How to screen crystals of space group R3m that contain nitrogen for a target formation energy

In this example, the question is which of 9 crystals of space group R3m that contain nitrogen has a formation energy of -0.2720 eV/atom, within 0.0400 eV/atom. We calculate the formation energy for one candidate at a time, using PBE in Quantum ESPRESSO. Since the mean nearest-neighbour distance of each candidate was calculated earlier, we can list it right away:

| candidate | mean nearest-neighbour distance (Å) |
|---|---|
| ScAlGa2N4 | 2.126 |
| ScGa2InN4 | 2.205 |
| Ti3Ta2Nb2N7 | 2.158 |
| B2PN | 1.694 |
| ZrMoCN | 2.215 |
| YSc3AlN5 | 2.239 |
| MgGeN2 | 1.893 |
| HfMoCN | 2.201 |
| TiMoCN | 2.127 |

What do earlier results for crystals of space group R3m that contain nitrogen tell us? Mostly, a larger mean nearest-neighbour distance goes together with a lower formation energy, and we will let this guide the choice.

Starting with ScAlGa2N4, the calculation yields -0.7284 eV/atom. That falls short, so the next candidate is MgGeN2, with a smaller mean nearest-neighbour distance of 1.893 Å. Its result is -0.3591 eV/atom. This is too low, so a crystal with a smaller mean nearest-neighbour distance is taken next: B2PN, with 1.694 Å. It gives -0.2629 eV/atom. That value is close enough to the target of -0.2720 eV/atom, and this crystal is the one the search was after. It took three runs.